I wanted to find the pressure at which Ga2CdS4 (I-4) has an entropy at 298 K of 30.74 J/(K·mol of atoms), give or take 0.08 J/(K·mol of atoms), and used PET-OMAD-S in UPET to get there. For this I'm restricted to runs at 0, 1.5, 3 and 6 GPa.

At 6 GPa the first calculation gives 29.22 J/(K·mol of atoms). A run at one limit of the range gave a value that is too low. The search can only move inward from there. Next comes 1.5 GPa, with a result of 30.31 J/(K·mol of atoms).

Linearly, the last two runs point to about -0.3 GPa. I used 0 GPa, the nearest available setting, which comes out at 30.73 J/(K·mol of atoms). That meets the target within the tolerance, after three runs.